**A scan over the strain along [100] under uniaxial stress to reach a wanted density for TiGeO4 (P2_1/c)**

The question here is at which strain along [100] under uniaxial stress the density of TiGeO4 (P2_1/c) reaches 5.02 g/cm³, within 0.01 g/cm³. We answer it with rev-vdW-DF2 calculations in CP2K. Runs can be done at -4.5, -3, -1.5 and 0 %, but not at any setting in between or beyond.

The search begins at 0 %, with a result of 4.99 g/cm³. So far the value is too low. Since stretching a crystal usually lowers its density, the next setting to try is -3 %, which gives 5.05 g/cm³. From a straight line through the two latest results, the target should be reached at about -1.5 %. Running at -1.5 %, the nearest option, gives 5.02 g/cm³. This lies within the tolerance, and we stop here after three runs.